This record follows a search for the strain along [001] under uniaxial stress that brings the density of states near the Fermi level of IrRuSi2 (P4/mmm) to 0.600 states/eV per atom, within 0.010 states/eV per atom. All runs used r2SCAN in VASP. Results can be looked up for the settings -1.5, 0, +1.5 and +3 %, but not for any intermediate setting.

At +1.5 %, the first run gives 0.680 states/eV per atom.
The result is above the target. A single run does not tell us the direction, so a second one follows at -1.5 %, giving 0.546 states/eV per atom.
From a linear estimate based on the last two runs, the target should lie at about -0.3 %. Running at 0 %, the closest available setting, gives 0.596 states/eV per atom.
The result lies within the tolerance, and no further runs are needed.